**Biaxial strain in the (11-20) plane and the mean nearest-neighbour distance of ZrFe6Ge6 (P6/mmm)**

The task is to locate the biaxial strain in the (11-20) plane for which the mean nearest-neighbour distance of ZrFe6Ge6 (P6/mmm) equals 2.5468 Å, with a tolerance of 0.0040 Å. All runs use r2SCAN in VASP 6.6.1. Because the runs were restricted to -2.4, -1.2, 0, +1.2 and +2.4 %, intermediate settings are not considered here.

The first run, at 0 %, gives 2.5389 Å.

As the result is too low and stretching a crystal usually moves its atoms apart, the search moves to +1.2 %. That run gives 2.5606 Å. The target 2.5468 Å falls between the results for 0 % and +1.2 %, which are adjacent settings. Both miss the tolerance. Closest: 0 %, at 2.5389 Å. A straight line between the two results crosses the target near +0.4 %.